### Debye temperature of Mo (bcc) as a function of share of Mo replaced by W

Task: find the share of Mo replaced by W at which the Debye temperature of Mo (bcc) reaches 403.0 K, within 4.0 K. Calculations with EAM in LAMMPS. Runs are available only at 0, 25, 50, 75 and 100 %.

Run 1, at 0 %: 463.0 K. Result of the first run is above the target. That run already sat at the limit of the range, so the search can only move one way. 50 % gives 405.5 K. The result is close enough to 403.0 K. Search ends.